The target is a band gap of 2.206 eV for Cd5Se2S3 (R3m), with a tolerance of 0.008 eV. The pressure is varied, and each setting is calculated with mBJ in VASP. These calculations start from structures relaxed with a different method, PBEsol. Only the values 0, 2, 4 and 8 GPa can be sampled in the calculations.

The first run, at 0 GPa, gives 2.121 eV. Run one used the outermost setting, and the value came out too low. The remaining settings are all on one side. The search moved to 4 GPa. This run gave 2.211 eV. This result lies close enough to the target of 2.206 eV. The search stops after two runs. Interpolation between the runs gives about 3.78 GPa for a value of exactly 2.206 eV.